This search covers 14 crystals of space group P-4m2. The goal is a band gap of 1.992 eV, within 0.100 eV. Candidates are calculated one at a time with SCAN in VASP 6.6.1. The atomic positions and cells had already been relaxed with PBE. For all candidates, the mean atomic mass is known in advance. It is listed below.

| candidate | mean atomic mass (u) |
|---|---|
| TiGeO4 | 30.7 |
| Ba3Mg2Bi3 | 135.9 |
| SnPb3 | 185.1 |
| YNbO4 | 41.0 |
| ZrTi3O8 | 30.2 |
| Hg2PbP2 | 134.1 |
| MnFeNi3Pd3 | 75.8 |
| NaLi2AgS2 | 34.8 |
| HfSiGe2 | 88.0 |
| RbTiCuN2 | 45.0 |
| MgZnTe2 | 86.2 |
| Cd2TeSe | 107.8 |
| HfTi3O8 | 37.5 |
| RbMnCuN2 | 46.4 |

We know something about crystals of space group P-4m2 from earlier results. When their mean atomic mass rises, their band gap mostly falls. So a candidate with a higher mean atomic mass likely has a smaller band gap.

RbTiCuN2 is calculated first. Its band gap is 0.917 eV.

This is too low. So we pick a crystal with a lower mean atomic mass: ZrTi3O8, with 30.2 u. It gives 2.468 eV.

A straight line through the last two results puts the target at a mean atomic mass of about 34.7 u. Of the remaining candidates, NaLi2AgS2 comes nearest, with 34.8 u. It gives 2.042 eV.

The result is close enough to the target. This crystal is the answer.